A search over the pressure for the volume per atom of V2Se2S (P-3m1)

The aim of this search is to find the pressure at which the volume per atom of V2Se2S (P-3m1) reaches 20.31 Å³, within 0.10 Å³. The question is answered with PBE+D3(BJ) calculations in VASP 6.6.1. It should be kept in mind that the runs are restricted to the settings 0, 0.5, 1 and 2 GPa.

As a starting point, a run at 0 GPa yields 22.69 Å³.

Pressure lowers the volume per atom, as is known from physics. With the current value too high, this fixes the side on which the next setting lies, and 1 GPa was therefore run. Its result was 21.26 Å³.

A linear estimate from the last two points puts the target at roughly 1.66 GPa. The next run is therefore made at 2 GPa, the nearest available setting, and gives 20.36 Å³.

This result lies close enough to the target, so no further runs are needed.